Calculations with SevenNet-l3i5 in SevenNet 0.13.0 are made, one candidate after another, to find which of 11 crystals that contain zinc reaches a bulk modulus of 181.64 GPa within 5.00 GPa. Listed below is the mean nearest-neighbour distance of each candidate, as found in earlier calculations.

```
candidate          mean nearest-neighbour distance (Å)
ZnCr4SiC2 (P-6m2)                               2.1249
ZnHgS2 (P3m1)                                   2.4248
Ca3ZnO4 (Pm-3m)                                 2.3646
Zn2CdHgS4 (P3m1)                                2.4371
Zn2Cd5O7 (C2/m)                                 2.2281
ZnCoTe2 (P-3m1)                                 2.6678
ZnCu2GeTe3Se (P1)                               2.5037
ZnSnO3 (Cm)                                     1.9915
Mg3ZnO4 (Pm-3m)                                 2.1393
ZrZn2GeO6 (R3)                                  1.9642
Mg3Zn2Se2S3 (R3m)                               2.4284
```

Within crystals that contain zinc, earlier calculations show that a lower bulk modulus mostly accompanies a larger mean nearest-neighbour distance. Candidates are chosen with this in mind.

1. For ZnHgS2, the first candidate, the calculation yields 56.58 GPa.
2. Since the value is too low, ZrZn2GeO6 is calculated next, its mean nearest-neighbour distance (1.9642 Å) being smaller. The result is 177.57 GPa.

This crystal therefore meets the requirement, and the search ends.